How the pressure controls the lattice parameter a of Mg (hcp)

For Mg (hcp), the lattice parameter a depends on the pressure. The aim is a lattice parameter a of 3.08 Å, within 0.01 Å. We calculate it with MEAM in LAMMPS 22 Jul 2025. Calculations are available only at the following settings: 0, 1.5, 3 and 6 GPa.

At 1.5 GPa, the starting point, the value is 3.17 Å. The current value is too high. We recall that pressure usually shortens the lattice parameters. This points to 3 GPa as the next setting, and the calculation gives 3.13 Å. Drawing a straight line through the last two points, we expect the target near 4.9 GPa. The run at 6 GPa, the nearest setting, gives 3.08 Å. The target of 3.08 Å is thus met. The search required three runs.